Search over biaxial strain in the (100) plane for a chosen volume per atom of Zn3CdSe4 (Pmm2)

Runs with SevenNet-0 in SevenNet are used to find the biaxial strain in the (100) plane at which Zn3CdSe4 (Pmm2) reaches a volume per atom of 25.786 Å³. A deviation of up to 0.050 Å³ is accepted. Calculations are available only at 0, +1.2, +2.4 and +3.6 %.

Run 1 is at 0 % and gives 25.104 Å³. A result that is too low calls for a change of setting. The change is chosen because stretching a crystal usually gives it more volume. +2.4 % is taken next. It yields 25.783 Å³. This value is close enough to the target. The search is complete.